The search described below seeks the biaxial strain in the (001) plane at which Fe2CoNi (P4/mmm) has a strain normal to the plane of 1.80 %, within 0.30 %, with every run done with EAM in LAMMPS. Runs are available at -2, -1, +1 and +2 % and at no other settings, which means the setting in question can only be one of these.

Starting at +1 %, the calculation gives -1.64 %. It is known that a crystal that is stretched in a plane usually gets thinner across it. With the current value too low, this pointed the search toward -1 %, and the run there gave 1.64 %. This satisfies the tolerance, and the search is complete.